Calculations with PBEsol in VASP are used to find which of 14 crystals that contain tellurium has an elastic constant C33 of 63.40 GPa, within 2.00 GPa. They are made for one candidate at a time.

The following table gives, for each candidate, the volume per atom obtained in earlier calculations.

| candidate | structure | volume per atom (Å³) |
|---|---|---|
| Cd5Te4Se | R3m | 32.98 |
| TlAgHg2Te4 | I-42m | 34.35 |
| HfSnTe4 | I-4 | 36.03 |
| Zn3Hg2Te5 | I-4m2 | 30.49 |
| Zn4CdTe2Se3 | R3m | 25.66 |
| K3NaTe2O6 | P-3 | 18.09 |
| Mg5TeSe4 | I-4m2 | 27.48 |
| Mg3CdTeS3 | P3m1 | 25.49 |
| Cd3Te2S | P3m1 | 30.92 |
| GaAuTe2 | I-42d | 29.49 |
| Mg3Te2S | P3m1 | 29.44 |
| Al6TeO12 | R-3 | 9.14 |
| Mg2Zn2CdTe5 | I-4m2 | 31.31 |
| Cu2TeS | I-42d | 20.23 |

Within crystals that contain tellurium, earlier results show a larger volume per atom mostly paired with a lower elastic constant C33, and this is what guides the choice here. The search starts with Zn4CdTe2Se3. Its elastic constant C33 is 103.11 GPa. Too high. Following the rule of thumb, we choose Mg3Te2S, whose volume per atom of 29.44 Å³ is larger, and find 70.59 GPa. By a linear estimate the target should lie at a volume per atom of about 30.28 Å³. No remaining candidate is closer than Zn3Hg2Te5, at 30.49 Å³, and its result is 62.96 GPa. With this, the crystal that matches the target of 63.40 GPa has been found.